### Finding the pressure that gives TaNbO5 (I4mm) the volume per atom we want

We run VASP 6.6.1 with PBE on TaNbO5 (I4mm) and change the pressure until the volume per atom lands on 18.401 Å³, within 0.050 Å³. The runs are limited to 0, 2, 4, 6 and 8 GPa, and nothing in between.

Running first at 4 GPa, we get 18.657 Å³. Right now we are too high. Here the physics helps: pressure lowers the volume per atom. That points us to 8 GPa, which gives 18.165 Å³. The linear estimate from the last two runs puts the target at about 6.1 GPa. So we go to 6 GPa, the nearest setting we have, which gives 18.407 Å³. This one lands close enough to 18.401 Å³, inside the tolerance, and the search ends.